**The volume per atom of La2Zr2O7 (Fd-3m) as a function of share of La replaced by Y, with a search for a target value**

Using PBE in Quantum ESPRESSO, I searched for the share of La replaced by Y that gives La2Zr2O7 (Fd-3m) a volume per atom of 13.62 Å³, within 0.06 Å³. I can give results for 0, 25, 50, 75 and 100 % only, since these are the settings at which runs are possible.

At 50 %, the first result is 13.96 Å³. As the value is too high and one run leaves the direction open, my second run is at 0 %, with 14.56 Å³. A straight line through the last two runs reaches the target at about 78 %. The nearest available setting is 75 %, which gives 13.65 Å³. That is close enough to the target of 13.62 Å³, and the search ends here.